The aim of this part of the work was to locate the pressure for which the density of La2O3 (P-3m1) equals 6.92 g/cm³ within a tolerance of 0.02 g/cm³. The calculations were carried out with r2SCAN in VASP 6.6.1. Since runs are possible only at 0, 2, 4, 6 and 8 GPa, the answer is restricted to these values.

At 0 GPa, the initial run gives 6.61 g/cm³. It is known that pressure raises the density. As the current result was too low, this pointed to 2 GPa as the next setting, and the run there gave 6.71 g/cm³.

Drawing a straight line through the last two points suggests that the target is reached at roughly 6.2 GPa. At the nearest available setting, 6 GPa, the calculation yields 6.93 g/cm³. With 6.93 g/cm³ at 6 GPa, the target is met, and the search was completed in three runs.

A complete record of the runs discussed above is given in the table that follows, in the order of their execution.

| pressure (GPa) | density (g/cm³) |
|---|---|
| 0 | 6.61 |
| 2 | 6.71 |
| 6 | 6.93 |